The search is for one of 10 crystals that contain nickel with a density of 8.1 g/cm³, give or take 0.2 g/cm³. Each candidate is calculated in turn with PBE in CP2K.

The mean atomic mass of every candidate is already known:

```json
[
  {"candidate": "NiCu2Ir", "structure": "Cm", "mean atomic mass (u)": 94.50},
  {"candidate": "Ni3PtSi2Pb2", "structure": "Pm", "mean atomic mass (u)": 105.22},
  {"candidate": "Ni4Si3Ge", "structure": "P2_1", "mean atomic mass (u)": 48.96},
  {"candidate": "Ni2PtRu3Si3", "structure": "Amm2", "mean atomic mass (u)": 77.77},
  {"candidate": "Ti2NiPtSi2", "structure": "P2_1/m", "mean atomic mass (u)": 67.61},
  {"candidate": "CoNiRu2Si8", "structure": "R3m", "mean atomic mass (u)": 45.37},
  {"candidate": "TiNi2MoSi2", "structure": "Pmc2_1", "mean atomic mass (u)": 52.90},
  {"candidate": "NiHgPb4", "structure": "I422", "mean atomic mass (u)": 181.35},
  {"candidate": "LaNi2As2", "structure": "I4/mmm", "mean atomic mass (u)": 81.23},
  {"candidate": "CoNi3Si8", "structure": "P4/mmm", "mean atomic mass (u)": 38.31}
]
```

The choice is guided by a pattern seen earlier in crystals that contain nickel. Those whose mean atomic mass is higher mostly have a higher density.

The search begins with Ni2PtRu3Si3, giving 10.0 g/cm³. The result is above the target, so we turn to a crystal with a lower mean atomic mass, namely Ni4Si3Ge (48.96 u), which gives 6.4 g/cm³. The last two results, joined by a straight line, reach the target at a mean atomic mass of about 62.56 u. Among the remaining crystals, Ti2NiPtSi2 is nearest with 67.61 u, giving 8.0 g/cm³. This crystal fits the target of 8.1 g/cm³, and the search ends here.